The density of GeSnSe2 (Cmc2_1) should come to 5.55 g/cm³, within 0.01 g/cm³. The question is which biaxial strain in the (100) plane achieves this, and rev-vdW-DF2 calculations in VASP 6.6.1 settle it. Runs were possible at a fixed set of values, namely 0, +0.8, +1.6 and +2.4 %.

A first run at 0 % returns 5.64 g/cm³. So far the value is too high. Physics tells us that stretching a crystal usually lowers its density. That points the search toward +0.8 %. The run there gives 5.55 g/cm³. This meets the target closely enough, and the search ends.